Tuning the volume per atom of GeO2 (rutile): a search over strain along [100] under uniaxial stress

The volume per atom of GeO2 (rutile) is calculated at several values of strain along [100] under uniaxial stress with PBEsol in Quantum ESPRESSO, until it reaches 9.48 Å³ to within 0.01 Å³. The settings open to calculation are limited to -1, 0, +1 and +2 %.

A first run at 0 % yields 9.44 Å³.

At this stage the result is too low. It is known that stretching a crystal usually gives it more volume, so the search moved to +1 %, which gave 9.47 Å³.

The result is within the tolerance, and no further runs are needed.